The task is to locate the share of P replaced by As for which the volume per atom of InP (zinc blende) equals 27.088 Å³, with a tolerance of 0.100 Å³. All runs use MACE-MPA-0 in MACE. Because the runs were restricted to 0, 25, 50, 75 and 100 %, intermediate settings are not considered here.

The first run, at 75 %, gives 28.872 Å³. This is above the target, and a single run does not show in which direction to move, so a second run is made at 50 %. It gives 28.086 Å³.

According to a linear estimate from the last two runs, the target lies at about 18 %. A run at the nearest available setting, 25 %, gives 27.369 Å³. The direction of the last step was correct, but the target was not reached. Continuing to 0 % gives 26.720 Å³. The target 27.088 Å³ falls between the results for 0 % and 25 %, which are adjacent settings. Both miss the tolerance. Closest: 25 %, at 27.369 Å³. A straight line between the two results crosses the target near 14 %.